Search among crystals of space group R3c that contain oxygen for a specified band gap

The task is to find, among 10 crystals of space group R3c that contain oxygen, one whose band gap equals 4.548 eV within 0.100 eV. Each candidate is calculated in turn with VASP at the PBE level. For each candidate, the formation energy from earlier calculations is given in the table below.

| candidate | formation energy (eV/atom) |
|---|---|
| LuYO3 | -3.617 |
| ScFeO3 | -2.308 |
| AlGaO3 | -2.410 |
| CoSnO3 | -1.197 |
| PbGeO3 | -1.304 |
| ZrZnO3 | -2.562 |
| VRuO3 | -1.597 |
| HfZnO3 | -2.646 |
| MgTiO3 | -2.963 |
| TiZnO3 | -2.368 |

For crystals of space group R3c that contain oxygen, a smaller band gap has mostly been found together with a higher formation energy in earlier results, and candidates are chosen on this basis.

The first crystal calculated is ScFeO3, with a band gap of 0.224 eV. Too low a value calls for a lower formation energy, and LuYO3, with -3.617 eV/atom, is calculated next, yielding 4.545 eV. The target, 4.548 eV, is met by this crystal, which is therefore the one sought.